Which of these 10 crystals of two elements has a band gap of 8.015 eV, within 0.200 eV? We find out by calculating band gap for one candidate after another with G0W0@PBE in VASP. All structures had already been relaxed with r2SCAN+D3(BJ) before these calculations. Here's the mean atomic mass of each candidate, which we already know:

| candidate | structure | mean atomic mass (u) |
|---|---|---|
| HfS2 | CdI2 type | 81 |
| HfCl4 | P2/c | 64 |
| ZrCl4 | P2/c | 47 |
| MgCl2 | CdI2 type | 32 |
| HCl | Cmc2_1 | 18 |
| HgBr2 | Cmc2_1 | 120 |
| SiS2 | Ibam | 31 |
| TeBr | C2/m | 104 |
| CuI | zinc blende | 95 |
| ZrI4 | P-43m | 120 |

For crystals of two elements, a higher mean atomic mass has mostly gone with a smaller band gap in earlier results, so that's a useful guide here. First up is HfCl4: 6.426 eV. Too low. Next is MgCl2, whose mean atomic mass is lower at 32 u, and it gives 8.130 eV. So this is the crystal we were looking for.